At which strain along [110] under uniaxial stress does the volume per atom of CsSnIBr2 (P4/mmm) come to 43.09 Å³, within 0.03 Å³? I tried to answer this with r2SCAN calculations in VASP. Only the following settings could be computed: -2, -1, 0, +1 and +2 %.

I started at 0 % and got 42.78 Å³. So far the value was too low. It is well established that stretching a crystal usually gives it more volume, so the next setting to try was +2 %, and it gave 43.10 Å³. This is within the tolerance, so the search is over. An interpolation between the runs suggests that exactly 43.09 Å³ is reached near +1.94 %.